FeNi2Pt3 (P2/m): setting the volume per atom by biaxial strain in the (001) plane

At which biaxial strain in the (001) plane does the volume per atom of FeNi2Pt3 (P2/m) reach 12.760 Å³, within 0.020 Å³? Calculations with EAM in LAMMPS 22 Jul 2025 answer this. Runs are possible only at -1.6, -0.8, 0, +0.8 and +1.6 %.

With -1.6 % as the starting point, the value is 12.487 Å³. It is known that stretching a crystal usually gives it more volume. With the current value too low, that points to -0.8 %, and the run there gives 12.579 Å³. By a linear estimate, the target lies at about +0.77 %. Running at the nearest setting, +0.8 %, yields 12.766 Å³. The target of 12.760 Å³ is met within the tolerance, and the search is complete after three runs.